At which biaxial strain in the (100) plane does the Fermi velocity of CaCuO2 (P4/mmm) come to 6.36 ×10⁵ m/s, within 0.02 ×10⁵ m/s? We determine this with PBEsol in VASP. The available settings are -4.5, -3, -1.5 and 0 %, and no others.

At 0 %, the first run yields 6.71 ×10⁵ m/s. A first result above the target at the outermost setting leaves only one direction open. The search therefore turns to -1.5 % and finds 6.70 ×10⁵ m/s. Continuing in the same direction, we calculate at -4.5 % and get 6.35 ×10⁵ m/s. The result meets the target within the tolerance, and the search stops after three runs. By interpolation, we estimate that exactly 6.36 ×10⁵ m/s lies at about -4.41 %.

The following table gathers all runs from this section in the order of their execution.

```
strain (%),mean Fermi velocity (×10⁵ m/s)
0,6.71
-1.5,6.70
-4.5,6.35
```